### Searching crystals that contain indium for a target formation energy

The aim is to find, among 12 crystals that contain indium, a crystal whose formation energy is -0.6469 eV/atom within 0.0400 eV/atom. Each candidate is calculated in turn with MACE-MPA-0 in MACE.

The table gives the mean atomic mass, already known, for every candidate.

```
candidate             mean atomic mass (u)
Ga2InB2Sb5 (R3m)                      88.5
AlGa6InN8 (P1)                        42.0
InPbI3 (Cmcm)                        140.5
AlInAsN (P3m1)                        57.7
InNi2Sn (Heusler)                     87.7
ScAl2Ga4InN8 (I-4m2)                  37.8
TmInAg2 (Heusler)                    124.9
GaIn3Au3Sb (R3m)                     140.9
Na5In3O4 (Cmmm)                       43.6
Ti3InO6 (R3)                          35.4
In2HgS4 (spinel)                      79.8
YAlIn2N4 (I-4)                        50.2
```

For crystals that contain indium, earlier results show that the formation energy is mostly higher when the mean atomic mass is higher, so the next candidate is chosen with that in mind. The first calculation, for Na5In3O4, gives -1.0241 eV/atom. That lies below the target. Choosing a higher mean atomic mass leads to AlInAsN, at 57.7 u, which gives -0.3213 eV/atom. By a straight line through the last two results, the target lies at a mean atomic mass of roughly 51.2 u. Next is YAlIn2N4 (50.2 u), with a result of -0.6605 eV/atom. It is therefore the crystal that was sought, and no further candidates need checking.